This page records a search among 12 crystals that contain carbon for an elastic constant C13 of 119.0 GPa (tolerance 5.0 GPa). Calculations were done one by one with PET-OMat-S in UPET. I collected the formation energy of the candidates from earlier calculations in this table:

```
candidate          formation energy (eV/atom)
Hf4Al2CN (P-3m1)                       -0.916
Ge2Pb3C (P3m1)                          0.773
Hf2Ti2C3N (R-3m)                       -1.167
MoGe2C3 (P6_3mc)                        0.532
ZrTi2CN2 (P3m1)                        -1.465
Ti2Mo2C3 (R3m)                         -0.370
Ta3W2C5 (R-3m)                         -0.272
Ti6NbCrC4 (P-6m2)                      -0.549
TiAlWC (P6_3mc)                        -0.501
HfNb5CN5 (P4mm)                        -1.047
ScIn3C3 (P-6m2)                         0.933
ZrHfAl3C4 (P-6m2)                      -0.534
```

I chose the next candidate using a trend from earlier results for crystals that contain carbon: where the formation energy is higher, the elastic constant C13 is mostly lower. The first candidate is ZrHfAl3C4, and its elastic constant C13 comes out as 88.0 GPa. Below the target, so I went to a lower formation energy. Hf4Al2CN (-0.916 eV/atom) gives 90.9 GPa. Too low. I moved to Hf2Ti2C3N, whose formation energy is lower at -1.167 eV/atom, and got 124.2 GPa. Drawing a straight line through the last two results points to a formation energy near -1.128 eV/atom. I ran HfNb5CN5, with -1.047 eV/atom, and got 122.4 GPa. This is the crystal I was looking for, so the search ends here.